## Finding the biaxial strain in the (001) plane that gives Zr3Hf2O10 (I4/mmm) the wanted volume per atom

The question here is at which biaxial strain in the (001) plane the volume per atom of Zr3Hf2O10 (I4/mmm) reaches 11.20 Å³, within 0.02 Å³. Calculations with PBE in VASP are used to answer it. The available settings are limited to 0, +0.75, +1.5 and +2.25 %, and no runs are possible between or beyond them.

Starting at +1.5 %, the calculation gives 11.33 Å³.

With the result too high, the choice of the next setting follows from the fact that stretching a crystal usually gives it more volume. Running +0.75 % gives 11.19 Å³. That result is close enough to 11.20 Å³, and the search stops.